# Finding the pressure that gives AlAgO2 (P6_3/mmc) a chosen band gap

The question is at which pressure the band gap of AlAgO2 (P6_3/mmc) reaches 2.936 eV, within 0.007 eV. Calculations with HSE06@PBE in GPAW answer it. The geometry of each crystal was relaxed beforehand, using PBEsol. The available runs are limited to 0, 2, 4 and 8 GPa.

A first run is made at 2 GPa. The result is 2.910 eV. The value is too low. The direction is not yet known. A second run at 8 GPa gives 2.995 eV. A straight line through the last two runs reaches the target at about 3.8 GPa. The nearest setting available is 4 GPa. It gives 2.932 eV. This is within the tolerance. The search ends here.

The table below lists all runs in the order in which they were made.

| pressure (GPa) | band gap (eV) |
|---|---|
| 2 | 2.910 |
| 8 | 2.995 |
| 4 | 2.932 |